### Matching a required minimum direct gap among crystals of three elements

A minimum direct gap of 3.79 eV, within 0.10 eV, is the target for a search among 10 crystals of three elements. The calculations use PBE+D3(BJ) in CP2K 2026.2, one candidate after another. Relaxation of the crystal structures was done first, with PBEsol. The mean atomic mass of each candidate is already known:

```
candidate          mean atomic mass (u)
Na2Si2O5 (I4_1/a)                 20.24
MgSiN2 (I-42d)                    20.10
Ga3AsP2 (Cm)                      57.67
MgZn3O4 (R3m)                     35.56
Na3SbO3 (I-43m)                   34.10
AlB2N3 (I-4m2)                    15.10
SrSnO3 (R-3)                      50.87
NaBr2Cl (P4/mmm)                  54.56
K3ZnH5 (I4/mcm)                   20.86
Cd2SnO4 (Pbam)                    58.22
```

The search is guided by a trend seen in earlier results for crystals of three elements: where the mean atomic mass is higher, the minimum direct gap is mostly smaller.

Starting with Na3SbO3, the result is 3.13 eV.

The value is too low. With a lower mean atomic mass of 20.86 u, K3ZnH5 is next and gives 3.77 eV.

This is the crystal that was looked for, and the search stops here.